Question: which strain along [110] under uniaxial stress gives CdTe (zinc blende) a mean nearest-neighbour distance of 2.8808 Å, to within 0.0001 Å? Runs with CP2K at the PBE level settle it. Runs are available only at -2.4, -1.2, 0, +1.2 and +2.4 %.

A first calculation at -2.4 % yields 2.8673 Å.

With the value too low and given that stretching a crystal usually moves its atoms apart, the search continues at -1.2 %: 2.8735 Å.

From a straight line through the last two runs, the estimate is +0.2 %. The run at 0 %, nearest to it, gives 2.8804 Å.

The step helped but fell short. A run further on, at +2.4 %, gives 2.8814 Å.

A linear estimate from the last two runs puts the target at about +1.0 %, so we run the closest setting, +1.2 %, and get 2.8810 Å.

The search ends without a match. The target, 2.8808 Å, lies between the results for the neighbouring settings 0 % and +1.2 %, yet both miss it by more than the tolerance. +1.2 % comes closest, at 2.8810 Å. Linear interpolation puts the target near +0.8 %.